Films with (100) faces screened for electron affinity

Goal: find, among 12 films with (100) faces, a crystal whose electron affinity is within 0.090 eV of 5.382 eV. The electron affinity of each candidate is calculated separately with revPBE+D3(BJ) in CP2K 2026.2. The structures had been relaxed with PBEsol before these calculations. Earlier calculations already provide the band gap for each candidate. These values are:

```
candidate,crystal structure,film,band gap (eV)
Ga2InN3(100),Cmc2_1,14.9 Å,1.270
SiGeO4(100),Pmn2_1,8.3 Å,1.021
AlInBAs3(100),Imm2,3.8 Å,0.609
Si2GeC(100),Pmn2_1,8.5 Å,0.357
Ga2O3(100),C2/m,6.0 Å,2.359
MgSiO3(100),C2/m,20.7 Å,3.243
ZnGeN2(100),Pna2_1,8.2 Å,1.162
Al2Ga2InAs5(100),I-4m2,4.1 Å,1.452
Mg3H2Cl4(100),I4/mmm,10.9 Å,4.268
AlIn2Cu3O6(100),C2/m,21.1 Å,0.223
La2AlGaO6(100),I4/m,8.1 Å,3.323
SiSn(100),Imm2,"6.3 Å, H-capped",1.462
```

For films with (100) faces, earlier results indicate that the electron affinity is mostly smaller where the band gap is larger. The choice of candidates follows this trend.

1. The search begins with MgSiO3(100), which gives 3.177 eV.
2. Since the value is below the target, the next candidate has a smaller band gap: Si2GeC(100) at 0.357 eV, giving 4.328 eV.
3. The result falls short of the target. Moving to a smaller band gap, we take AlIn2Cu3O6(100) (0.223 eV), which gives 5.386 eV.

With this result the crystal in question is found, after three runs.